### Searching crystals that contain nitrogen for a crystal of given density

Which of 13 crystals that contain nitrogen has a density of 8.4 g/cm³, within 0.4 g/cm³? The density is computed one candidate at a time with r2SCAN+SOC in the unnamed plane-wave code. Each candidate's mean atomic mass is known in advance:

\begin{tabular}{lr}
\hline
candidate & mean atomic mass (u) \\
\hline
ZrTaVN3 (P-6) & 60.86 \\
Hf2CN (Pnnm) & 95.75 \\
Zr3N (P6\_322) & 71.92 \\
Ti3Al2RuN2 (P3m1) & 40.83 \\
NbN (WC type) & 53.46 \\
Nb4WC2N3 (P-6m2) & 62.15 \\
HfTa2NbN4 (Pmm2) & 86.17 \\
Hf3Ta5N8 (Amm2) & 97.02 \\
TiMo3N4 (P-3m1) & 48.97 \\
HfW2N3 (I4/mmm) & 98.03 \\
Ga4PN3 (Pm-3m) & 43.99 \\
Ge2SnN4 (Pm) & 45.71 \\
WMo3N4 (P-6m2) & 65.96 \\
\hline
\end{tabular}

Earlier results for crystals that contain nitrogen show that a higher mean atomic mass mostly goes with a higher density, which guides the choice here. Starting with WMo3N4: 10.8 g/cm³. Too high. A lower mean atomic mass should help, so NbN (53.46 u) comes next and yields 8.2 g/cm³. That is the one, so no further candidates need to be checked.